Using VASP 6.6.1 and PBEsol, we search for the strain along [110] under uniaxial stress at which GeO2 (rutile) reaches a band gap of 1.56 eV within 0.01 eV. Calculations are available only at the following settings: -2, -1, 0, +1 and +2 %.

We begin at +1 % and obtain 1.51 eV. So far the value is below the target. A second point at 0 % gives 1.56 eV. So 0 % is the answer, giving 1.56 eV.